Screening crystals of space group Pmmm that contain silicon by Fermi velocity

The question: which of 9 crystals of space group Pmmm that contain silicon has a Fermi velocity of 5.915 ×10⁵ m/s, within 0.070 ×10⁵ m/s? We calculate the Fermi velocity with PBE in CP2K 2026.2, one candidate at a time. For the structures, we relied on a prior relaxation with PBEsol. For each candidate we already know the mean atomic mass, shown in the table below.

| candidate | mean atomic mass (u) |
|---|---|
| HfTaSi2 | 103.90 |
| Ti2SiGe | 49.11 |
| ZrWSi2 | 82.81 |
| Hf2SiGe | 114.42 |
| ZrVSi2 | 49.58 |
| ZrHfSi2 | 81.47 |
| Zr2SiGe | 70.79 |
| ZrNbSi2 | 60.08 |
| ZrTaSi2 | 82.09 |

Earlier results give a guide for crystals of space group Pmmm that contain silicon: when the mean atomic mass is higher, the Fermi velocity is mostly higher as well. First up is ZrVSi2, with a Fermi velocity of 3.843 ×10⁵ m/s. The value is too low. Going to a higher mean atomic mass, the next candidate is HfTaSi2 at 103.90 u, giving 5.950 ×10⁵ m/s. This crystal meets the target, and we stop after two runs.